Target: a volume per atom of 9.990 Å³ ± 0.040 Å³ for MoN (WC type), by adjusting the biaxial strain in the (0001) plane. Calculations: PBE, CP2K. The calculations can be run at -3, -1.5, 0, +1.5 and +3 % and at no other settings.

At +3 %, the calculation gives 10.722 Å³. So far the result is too high. It is known that stretching a crystal usually gives it more volume, so +1.5 % is the next setting to try. It gives 10.499 Å³. A linear estimate from the last two points puts the target near -1.9 %. We run at -1.5 %, the closest setting, and get 10.075 Å³. The direction was right, the step too short. At -3 %, further on, the result is 9.863 Å³. Between -3 % and -1.5 % there is no further setting, and the target 9.990 Å³ lies between their results. Neither is within the tolerance. The closest result is 10.075 Å³, from -1.5 %. Interpolating linearly, the target would be met at about -2.1 %.